### Selecting from crystals that contain copper a crystal of given minimum optical phonon frequency

Among 8 crystals that contain copper, we look for one whose minimum optical phonon frequency comes to 58 cm⁻¹ within 2 cm⁻¹, calculating the minimum optical phonon frequency with PET-OMat-S in UPET 0.3.1 for one candidate after another.

Previous calculations have already established the bulk modulus of the candidates, and these values are listed here.

| candidate | bulk modulus (GPa) |
|---|---|
| Al5Cu4Ag (C2/m) | 101.2 |
| InNiCu2 (P4/mmm) | 129.9 |
| CdCo6Cu2Si3 (Cmmm) | 171.3 |
| Y2Ga8Cu (P4/mmm) | 65.4 |
| Hf2AlCu (P4/mmm) | 115.6 |
| CuAuSb2 (P-3m1) | 77.3 |
| Cu3Pd (Cu3Au type) | 154.7 |
| CoCuAg (P3m1) | 129.2 |

Earlier results for crystals that contain copper show that those with a higher bulk modulus mostly have a higher minimum optical phonon frequency as well, and this guides the choice among the candidates.

A first calculation, for Hf2AlCu, gives 85 cm⁻¹. To bring the result down, a crystal with a lower bulk modulus is chosen, namely CuAuSb2 at 77.3 GPa, and it yields 65 cm⁻¹. As the last result is too high, we move to Y2Ga8Cu, whose bulk modulus is lower at 65.4 GPa, and obtain 57 cm⁻¹. This is the crystal that was sought, and the search ends here.